We run the unnamed code with PBE+D3(BJ) at several values of the biaxial strain in the (100) plane until the maximum zone-centre phonon frequency without LO shift of ZrPtS4 (P2/m) lies within 0.60 cm⁻¹ of 337.00 cm⁻¹. Runs are possible only at -1.6, -0.8, 0, +0.8 and +1.6 %, and the search therefore stays within this set.

At 0 %, the first calculation yields 340.70 cm⁻¹. We are above the target and do not yet know the direction, so we probe -1.6 %. The result is 346.90 cm⁻¹. A straight line through the two latest runs points to about +0.95 %. The closest available setting, +0.8 %, returns 337.42 cm⁻¹. This lies within the tolerance, and the search ends after three runs.